Which of 10 crystals that contain arsenic has an electronic permittivity of 4.4, within 0.2? Candidates are calculated one by one, using PBE in VASP 6.6.1.

The band gap of each candidate is known from earlier calculations and is listed below.

```
candidate	structure	band gap (eV)
ZrAsPS6	Pm	1.19
PbAs2O6	P-31m	2.12
Al5GaAsP5	Pmm2	1.45
Al2Ga2AsP3	Amm2	1.40
Al3AsP2	Pmm2	1.30
Y2Mg3As4	P-43m	1.32
AlAsO3	R3m	3.80
CaNbAsO6	P312	2.30
Al2AsP	Pmc2_1	1.67
BAs	zinc blende	1.20
```

In crystals that contain arsenic, earlier calculations show the electronic permittivity tending to be lower when the band gap is larger. Candidates are chosen with this in mind.

Starting with ZrAsPS6, the electronic permittivity comes out at 6.5. Being too high, this points towards a larger band gap. The candidate PbAs2O6, with a band gap of 2.12 eV, gives 4.5. This crystal fits the target, and the search stops here.